Calculations with PET-OMat-S in UPET 0.3.1 were performed for one candidate at a time, in order to identify among 10 crystals of space group R3 one whose minimum optical phonon frequency is 93.22 cm⁻¹, within 5.00 cm⁻¹. For each candidate, the bulk modulus is known from previous calculations and is shown in the table below.

```
candidate,bulk modulus (GPa)
HfFe2PbO6,131.42
Sc2FeCoO6,175.81
Ti2ZnNiO6,172.43
Sc2AlFeO6,177.97
Co3IrSi3Ge,201.18
Ge3Sn3N8,122.55
Mn3CoSi4,166.51
SrFeReAsO6,69.96
SrScMnFeO6,143.33
TiIn3O6,134.13
```

In the search, use was made of the tendency, seen in earlier results for crystals of space group R3, of a higher bulk modulus to go mostly with a higher minimum optical phonon frequency. For Sc2FeCoO6, the first candidate, the calculation gave 195.40 cm⁻¹. The target having been exceeded, Ge3Sn3N8 was chosen for its lower bulk modulus of 122.55 GPa. Its calculation gave 91.12 cm⁻¹. This crystal was therefore identified as the one sought, after two runs.